## Search among crystals that contain germanium for a given formation energy

Target: a formation energy of -0.402 eV/atom ± 0.100 eV/atom. Candidates: 11 crystals that contain germanium. Method: PBE, CP2K, one candidate per run. The table below lists the volume per atom of each candidate, taken from earlier calculations.

\begin{tabular}{lrr}
\hline
candidate & structure & volume per atom (Å³) \\
\hline
Mg2TiGeO6 & R3 & 10.514 \\
NaLiTa2Ge2O10 & C2 & 12.870 \\
ZrTaGe2 & Pmmm & 18.224 \\
NbV3Si3Ge & Pm & 14.397 \\
Ta2GeSnC2 & P3m1 & 17.367 \\
Ti2Ta2Si3Ge & Pmm2 & 15.616 \\
ScGe2Sb3Te4Se4 & C222 & 29.753 \\
Si3Ge4Sn2C & R3m & 22.657 \\
Ta3Co3SiGe2 & P-6 & 13.928 \\
SiGeO4 & P6\_3mc & 19.296 \\
TaSi2Ge2C & Imm2 & 18.082 \\
\hline
\end{tabular}

The choice is guided by earlier results for crystals that contain germanium: in most of them, a larger volume per atom is accompanied by a higher formation energy.

The first candidate is TaSi2Ge2C, and its formation energy comes out at 0.290 eV/atom.

Since the value lies above the target, NbV3Si3Ge is chosen for its smaller volume per atom of 14.397 Å³. Its result is -0.269 eV/atom.

Linear estimate from the last two results: a volume per atom of about 13.520 Å³. The closest candidate left is Ta3Co3SiGe2, at 13.928 Å³, which gives -0.377 eV/atom.

This crystal is therefore the one sought, and no further candidates are examined.